I want to find the biaxial strain in the (100) plane at which Zn3CdO4 (Cm) has a strain normal to the plane of -2.16 %, within 0.20 %. For this, I run PBEsol calculations in VASP. My calculations are restricted to the settings -2, -1, +1 and +2 %, so I cannot evaluate any value in between.

Run 1 is at -2 %. It gives 2.14 %. The result so far is too high. Since a crystal that is stretched in a plane usually gets thinner across it, I move to -1 %, which gives 1.08 %.

A straight line through the last two runs reaches the target at about +2.1 %. The nearest available setting is +2 %, which gives -2.29 %. This is close enough to -2.16 %, so no further run is needed.